# Finding the biaxial strain in the (0001) plane that gives ZrHfSnS6 (P3m1) a chosen density

In this example, the question is at which biaxial strain in the (0001) plane the density of ZrHfSnS6 (P3m1) reaches 4.773 g/cm³, within 0.007 g/cm³. To answer it, we run calculations with PET-OMat-S+D3(BJ) in UPET. Before you choose, check which settings are available. The calculations exist only for 0, +0.75, +1.5 and +2.25 %.

At 0 %, the first run comes out at 4.875 g/cm³. So far the value is too high. Since stretching a crystal usually lowers its density, the next setting should lie on the side this points to, so we try +0.75 %. It gives 4.822 g/cm³.

From the last two runs, a linear estimate puts the target at roughly +1.44 %. We take +1.5 %, the nearest available setting, and obtain 4.776 g/cm³. This result is close enough to the target of 4.773 g/cm³, and the search stops here after three runs.